Search among crystals that contain antimony for a specified effective hole mass

We sought, among 11 crystals that contain antimony, a crystal with an effective hole mass of 0.29 mₑ, within 0.02 mₑ. The effective hole mass was calculated for one candidate at a time with mBJ in VASP. Structural relaxation had been carried out with PBEsol before the present calculations. The band gap of each candidate, as known from earlier calculations, is listed in the table below.

| candidate | structure | band gap (eV) |
|---|---|---|
| Al2GaSb3 | Imm2 | 1.361 |
| Hf2TlSbO6 | Amm2 | 3.577 |
| Na3Sb | P6_3/mmc | 1.658 |
| CuSbS2 | R3m | 0.993 |
| Mg6SbPN2 | P4/mmm | 1.880 |
| In4SbAs2P | P-42m | 0.464 |
| Al2SbAs | Cm | 1.271 |
| B3SbAsP | P3m1 | 0.909 |
| Al10Sb3As2P5 | Pm | 1.326 |
| Li3Sb | P6_3/mmc | 1.042 |
| Al5GaSbAs5 | Pm | 1.508 |

Earlier results for crystals that contain antimony show that those with a larger band gap mostly have a larger effective hole mass, and this trend was used to guide the choice of candidates.

The first candidate is In4SbAs2P, for which the effective hole mass comes out at 0.11 mₑ. The value lies below the target. The next candidate, Al2SbAs, has a larger band gap of 1.271 eV and yields 0.28 mₑ. This crystal is therefore the one sought, and the search ends here.